A value of the strain along [0001] under uniaxial stress is sought for which SiC (R3m) has a volume per atom of 10.981 Å³, within 0.020 Å³. The volume per atom is calculated with MACE-MPA-0 using MACE. The available settings are restricted to 0, +1.5, +3 and +4.5 %.

A first calculation is made at 0 %, with the result 10.575 Å³. So far the value is too low. It is known that stretching a crystal usually gives it more volume, and the search is therefore moved to +3 %, where 10.835 Å³ results.

A linear estimate from the last two results places the target near +4.7 %. The closest setting available is +4.5 %, which yields 10.971 Å³. The tolerance is met, and no further runs are needed. In all, three runs were made.